The question is at which share of Zn replaced by Hg the mean nearest-neighbour distance of ZnCd3S4 (Cm) reaches 2.5247 Å, to within 0.0050 Å. We answer it by calculation with Stillinger-Weber in LAMMPS. The calculations are limited to a fixed set of settings, namely 0, 33.3, 66.7 and 100 %, and no values in between are available.

The first calculation is done at 0 %. It gives 2.4374 Å. The first run used a setting at one end of the available range, and its value came out too low. Only settings on one side remain, so the next run uses 33.3 %. It gives 2.4603 Å. We are closer, though not yet there. Continuing to 66.7 %, we find 2.4886 Å. The last step went the right way but not far enough, so we go on to 100 %. This gives 2.5277 Å. With this the target of 2.5247 Å is reached within the tolerance, and the search ends after four runs. If we interpolate between the runs, the value of exactly 2.5247 Å falls near 97.4 %.